Screening crystals that contain aluminium for a target formation energy

The task is to pick out, among 12 crystals that contain aluminium, one with a formation energy of −2.481 eV/atom, within 0.100 eV/atom. Each candidate is calculated in turn with PBEsol in the unnamed plane-wave code. Each candidate's volume per atom has been calculated before, and those values are collected below.

\begin{tabular}{lrr}
\hline
candidate & structure & volume per atom (Å³) \\
\hline
Sr2AlFeO6 & P4/mmm & 10.8 \\
BaTa2Al2Pb3O12 & I4mm & 12.3 \\
AlCuIr2 & P3m1 & 13.5 \\
Al2Ga3As5 & R3m & 22.7 \\
AlWC2 & P3m1 & 12.5 \\
Al2AsP & R3m & 21.6 \\
SrAlGaGe2O8 & P3 & 14.9 \\
ScAl2GaO6 & I-42m & 9.3 \\
TaAlPb2O6 & Pmm2 & 12.2 \\
ZnAl2Te4 & P-42m & 29.7 \\
Al2GaInN4 & Pm & 11.8 \\
LaAl2SbO6 & P4/mmm & 10.5 \\
\hline
\end{tabular}

For crystals that contain aluminium, previous calculations show that those with a larger volume per atom usually also have a higher formation energy, and the search makes use of this trend. The first candidate is SrAlGaGe2O8, and its formation energy comes out at −2.263 eV/atom. The value lies above the target. A smaller volume per atom is needed, and AlCuIr2, with 13.5 Å³, gives −0.125 eV/atom. Against expectation, AlCuIr2 takes the value away from the target. The volume per atom alone cannot decide the matter, and the search goes on. Since the value is above the target, the search moves to a crystal with a smaller volume per atom, namely ScAl2GaO6 (9.3 Å³), which gives −2.631 eV/atom. Joining the last two results with a straight line points to a volume per atom of about 9.6 Å³. Among those still untried, LaAl2SbO6 (10.5 Å³) is nearest, and its result is −2.669 eV/atom. LaAl2SbO6 breaks the rule of thumb by moving away from the target, so more than the volume per atom must be at work. The search continues nonetheless. Being too low, the result points towards a larger volume per atom, so Al2GaInN4 is tried next. Its volume per atom is 11.8 Å³, and it yields −0.816 eV/atom. Following a straight line through the last two points leads to a volume per atom of about 10.6 Å³. The best match left is Sr2AlFeO6, with 10.8 Å³, and the calculation returns −2.445 eV/atom. That is within the tolerance, so this crystal is the one the search was looking for, found after six runs.